Among 8 crystals that contain sulfur, a crystal with a density within 0.090 g/cm³ of 2.856 g/cm³ is sought. Each candidate is calculated in turn with PET-OMat-S, using UPET.

The mean atomic mass of each candidate is already known and is listed below.

```
candidate     structure  mean atomic mass (u)
CaMo6S8             R-3                    58
SiGe3S8              C2                    42
Cd4Se3S              Cm                    90
CaTi2S4            Imma                    38
Cs4Sn3S3           Fmm2                    98
Mg2Cd2TeSeS2       Amm2                    68
PtSnS4            P-4m2                    74
AlGaCu2S4           I-4                    44
```

Earlier results for crystals that contain sulfur show that those with a higher mean atomic mass mostly have a higher density. This trend guides the choice of candidates.

1. The first candidate is CaMo6S8, with a density of 5.156 g/cm³.
2. The result exceeds the target. The next candidate therefore has a lower mean atomic mass: CaTi2S4 (38 u), which gives 2.915 g/cm³.

With a result inside the tolerance, this is the crystal sought, found after two runs.